### A screen of crystals with the zinc-blende structure by minimum direct gap

The question here is which of 8 crystals with the zinc-blende structure reaches a minimum direct gap of 0.739 eV, give or take 0.100 eV. We calculated the minimum direct gap one candidate at a time, using rVV10 in VASP 6.6.1. Here is the mean atomic mass of each candidate, which is known before the search starts.

| candidate | mean atomic mass (u) |
|---|---|
| AlN | 20.5 |
| AlSb | 74.4 |
| BN | 12.4 |
| ZnS | 48.7 |
| SiC | 20.0 |
| MgS | 28.2 |
| CdS | 72.2 |
| GaN | 41.9 |

For crystals with the zinc-blende structure, a higher mean atomic mass usually goes along with a smaller minimum direct gap, based on earlier results. This helped us choose the next candidate.

For SiC, our first candidate, we get a minimum direct gap of 4.716 eV. This is too high, so next we tried a crystal with a higher mean atomic mass: GaN, whose mean atomic mass is 41.9 u. It gives 1.300 eV. The linear estimate from the last two results is a mean atomic mass of about 45.5 u. We chose ZnS, the nearest of those left at 48.7 u, and got 1.766 eV. The result for ZnS is further from the target than before, which the rule of thumb did not predict. The mean atomic mass is only part of the story, and the search goes on. To bring the result down, we pick a crystal with a higher mean atomic mass, namely CdS (72.2 u), and obtain 0.770 eV. This crystal fits the target of 0.739 eV, and the search ends after four runs.